## Finding a crystal with a set shear modulus among crystals of four elements

We are looking among 10 crystals of four elements for one with a shear modulus of 102.2 GPa, to within 3.0 GPa. Each candidate is calculated separately with PET-OMat-S in UPET. The table below lists the volume per atom of each candidate, taken from earlier calculations.

| candidate | structure | volume per atom (Å³) |
|---|---|---|
| HfFe2MoSb2 | R3m | 17.8 |
| MnFe2Ni7Pd2 | P4mm | 12.0 |
| Zn2CdHgTe4 | I-4 | 32.9 |
| TiNbCN | I-4m2 | 10.7 |
| GaIn5Sb5As | Cm | 34.2 |
| Hf2TiVO8 | Pmmm | 11.6 |
| MgHg3Ge2Se8 | C2 | 28.0 |
| ZrTaW2Mo4 | R-3m | 16.7 |
| Mn4AlInC2 | P-6m2 | 11.8 |
| AlGaBiP | Ima2 | 26.7 |

Earlier results for crystals of four elements show that those with a larger volume per atom mostly have a lower shear modulus. We use this to guide the choice among the candidates.

1. For HfFe2MoSb2, the first candidate, the shear modulus is 70.2 GPa.
2. To bring the value up we choose a smaller volume per atom: Hf2TiVO8 has 11.6 Å³ and gives 103.4 GPa.

That is within the tolerance, so this is the crystal we were looking for.